Our question is which of 10 crystals of two elements has a refractive index equal to 2.75, within a tolerance of 0.05. We answer it by calculating one candidate at a time, with LDA in VASP 6.6.1. We start from earlier calculations, which provide the band gap of each candidate. The following table summarizes them.

\begin{tabular}{lr}
\hline
candidate & band gap (eV) \\
\hline
BeO (P4\_2/mnm) & 7.38 \\
CaO (rock salt) & 3.42 \\
MgO2 (Pa-3) & 3.98 \\
MgO (Pm-3n) & 2.85 \\
In2O3 (R-3c) & 1.27 \\
HfO2 (P3\_121) & 4.35 \\
RbF (rock salt) & 5.67 \\
GaN (wurtzite) & 2.11 \\
SiO2 (fluorite) & 1.84 \\
AlAs (wurtzite) & 1.63 \\
\hline
\end{tabular}

Among crystals of two elements, a larger band gap has mostly gone together with a lower refractive index in earlier results. This helps us decide which candidate to try next.

For the first run we choose AlAs, and obtain 3.08. Since the value is too high, the next candidate should have a larger band gap. We take MgO (2.85 eV) and find 1.61. A straight line through the last two results places the target at a band gap of about 1.90 eV. Of the remaining candidates, SiO2 comes nearest, with 1.84 eV, and it gives 2.06. In summary, the search closes without a result. The results so far and the guiding rule point to a band gap between 1.63 eV and 1.84 eV, but no untried candidate lies in that range. Across three runs, the closest value was 3.08, obtained for AlAs.